Search among point defects in crystals that contain molybdenum for a given change in volume per atom

Task: find which of 12 point defects in crystals that contain molybdenum has a change in volume per atom of -0.5 %, within 0.1 %. The change in volume per atom is calculated for one candidate at a time with PBE+D3(BJ) in VASP 6.6.1.

Earlier calculations give the distance to the site's neighbours of each candidate:

| candidate | crystal structure | defect | mean distance to neighbours (Å) |
|---|---|---|---|
| W3MoSe8 | P-6m2 | I-doped, cell of 36 atoms | 2.7606 |
| WMoS4 | R3m | Sb-doped, cell of 24 atoms | 2.7570 |
| WMoTe2S2 | Pm | 25% Sb | 2.7341 |
| TaMoTe2Se2 | Cm | P-doped, cell of 24 atoms | 2.4241 |
| MoSeS | P3m1 | 8.33% As | 2.5321 |
| W3MoSe4S4 | Cm | 12.5% Cl | 2.5145 |
| Mo4TeSe5S2 | P3m1 | 20% Cl | 2.5820 |
| WMo3Se2S6 | P3m1 | Bi-doped, cell of 36 atoms | 2.8986 |
| NbMoSe4 | P-6m2 | Te-doped, cell of 24 atoms | 2.7692 |
| MoSe2 | P6_3/mmc | Al-doped, +3% biaxial strain in the (0001) plane, cell of 24 atoms | 2.5517 |
| Mo2TeS3 | P-6m2 | As-doped, cell of 36 atoms | 2.5560 |
| NbWMo2Se8 | P3m1 | 25% Al | 2.5074 |

Among point defects in crystals that contain molybdenum, earlier results show that a larger distance to the site's neighbours mostly goes with a larger change in volume per atom. This guides the choice of candidates.

1. First, W3MoSe4S4 with 12.5% Cl is calculated. Its change in volume per atom is -0.8 %.
2. Next, with a larger distance to the site's neighbours: Al-doped MoSe2 (2.5517 Å), giving -0.5 %.

With this crystal the target -0.5 % is met, and the search ends after two runs.